Finding the biaxial strain in the (0001) plane at which AlInO3 (R3m) reaches a chosen volume per atom

We want to find the biaxial strain in the (0001) plane at which AlInO3 (R3m) has a volume per atom of 11.22 Å³, within 0.03 Å³. The runs are done with PW91, using SIESTA. We should keep in mind that runs can only be made at the following settings: -2.4, -1.2, 0, +1.2 and +2.4 %.

The first run, at 0 %, gives 11.38 Å³.

The value so far is too high. Since stretching a crystal usually gives it more volume, the next setting should lie on the side this indicates, and so we take -1.2 %, which gives 11.21 Å³. The result is close enough to the target of 11.22 Å³, and no further runs are needed.